The question for Zr3SeS5 (R3) is at which biaxial strain in the (0001) plane its minimum direct gap reaches 1.625 eV, within 0.004 eV. We answer it with SCAN+rVV10 calculations in VASP. The crystal structures were relaxed beforehand with HSE06+D3, a different method from the one used for these values. The setup allows runs at -1, -0.5, 0, +0.5 and +1 % only, and nothing in between.

The first run, at 0 %, gives 1.608 eV. The value is below the target. With only one point we cannot yet see the direction, so the next run was at -0.5 %, giving 1.578 eV. A linear estimate from the two most recent runs gives about +0.28 %. The nearest available setting is +0.5 %, which yields 1.624 eV. The run at +0.5 %, giving 1.624 eV, meets the target of 1.625 eV. It took three runs.